Picking one of the crystals that contain niobium by its density

Here is our question. Which of 12 crystals that contain niobium has a density of 6.6 g/cm³, within 0.1 g/cm³? We calculate the density for one candidate at a time, using MACE-MPA-0 in MACE.

Here are the candidates with their mean atomic mass. These values are known in advance.

| candidate | mean atomic mass (u) |
|---|---|
| AgNbO3 (cubic perovskite) | 49.8 |
| Nb3Mo4 (C2/m) | 94.6 |
| LuScTaNbO8 (P2) | 51.8 |
| NbB2 (P6/mmm) | 38.2 |
| NbMo (I4_1/amd) | 94.4 |
| ZrNbPb2O6 (Pmm2) | 69.5 |
| Li2Ti3NbO8 (R-3m) | 27.0 |
| ScNbCo2Sb2 (R3m) | 83.2 |
| TiNbWC3 (P3m1) | 60.1 |
| NbFe3 (Cu3Au type) | 65.1 |
| Ti3Nb (Fm-3m) | 59.1 |
| Nb2Al (P6_3/mmc) | 70.9 |

Earlier results for crystals that contain niobium show a trend. Those with a higher mean atomic mass mostly have a higher density. We use this to guide our choice. First we calculate Nb2Al. The result is 6.9 g/cm³. The result is above what we want. We turn to ZrNbPb2O6, which has a lower mean atomic mass of 69.5 u. Its calculation gives 7.8 g/cm³. Here the rule of thumb fails. ZrNbPb2O6 moved us away from the target. The mean atomic mass does not explain everything. We continue. Being too high, this value points to a crystal with a lower mean atomic mass. LuScTaNbO8, with 51.8 u, is calculated next and gives 7.0 g/cm³. A straight line through the last two results puts the target at a mean atomic mass of about 42.9 u. Of the remaining candidates, NbB2 comes nearest (38.2 u), and it gives 6.6 g/cm³. So this crystal matches the target of 6.6 g/cm³. We can stop the search now.